**Selecting from films with (110) faces that contain cobalt by surface energy**

Problem: which of the 11 films with (110) faces that contain cobalt has a surface energy of 2.848 J/m², to within 0.040 J/m²? The surface energy is calculated with PBEsol in VASP 6.6.1, one candidate at a time.

The candidates and their mean nearest-neighbour distances, as found in earlier calculations, are given in the table.

```
candidate     crystal structure   film  mean nearest-neighbour distance (Å)
Fe2CoAu(110)               Pmmm  8.5 Å                                 2.46
AlCo2Pt(110)               Pmmm  8.5 Å                                 2.49
Fe2CoPd(110)             P4/mmm  7.6 Å                                 2.42
CoNiRu2(110)               Pmmm  6.3 Å                                 2.50
Fe3Co(110)               P4/mmm  7.9 Å                                 2.39
FeCo4(110)               I4/mmm  3.5 Å                                 2.34
Al2CoIr(110)             P4/mmm  4.1 Å                                 2.46
ZrCoBi(110)        half-Heusler  8.7 Å                                 2.53
CoNiPt2(110)               Pmmm  6.4 Å                                 2.57
TaAlCo2(110)             P4/mmm  9.8 Å                                 2.48
Co(110)                     fcc  8.6 Å                                 2.36
```

We are guided by earlier results for films with (110) faces that contain cobalt: where the mean nearest-neighbour distance is larger, the surface energy is mostly lower.

The first candidate is CoNiPt2(110). Its surface energy comes out at 2.056 J/m². Too low. We therefore take Fe2CoAu(110), whose mean nearest-neighbour distance is smaller (2.46 Å), and obtain 1.867 J/m². Fe2CoAu(110) does not follow the rule of thumb: its result lies further from the target. Other factors besides the mean nearest-neighbour distance matter, and we continue. Since the value falls short of the target, we choose a smaller mean nearest-neighbour distance: Co(110) (2.36 Å), which gives 2.864 J/m². That is close enough to the target, so this crystal is the answer.